Calculations with r2SCAN in VASP 6.6.1 are used to find the biaxial strain in the (001) plane at which the mean nearest-neighbour distance of BaSrTi2O6 (Fm-3m) comes to 2.1481 Å, within 0.0008 Å. Only the settings -0.75, 0, +0.75 and +1.5 % are available for the runs.

A first run was made at 0 %, giving 2.1426 Å.
It is known that stretching a crystal usually moves its atoms apart. As the current value is too low, +1.5 % is chosen for the next run, and a value of 2.1485 Å is obtained.
This agrees with the target of 2.1481 Å within the tolerance. The search is therefore completed, after two runs.